# Worked example: tuning the density of Nb5MoC3N3 (P3m1) through the biaxial strain in the (0001) plane

Using SevenNet and SevenNet-l3i5, we search for the biaxial strain in the (0001) plane at which Nb5MoC3N3 (P3m1) reaches a density of 8.15 g/cm³ within 0.01 g/cm³. Calculations are available only at the following settings: -1.5, -0.75, 0, +0.75 and +1.5 %.

The first run, at 0 %, gives 8.03 g/cm³.

The value so far is too low. Because stretching a crystal usually lowers its density, the next setting should lie on the side this indicates, so we try −1.5 %. It gives 8.15 g/cm³. This is within the tolerance, so the search ends.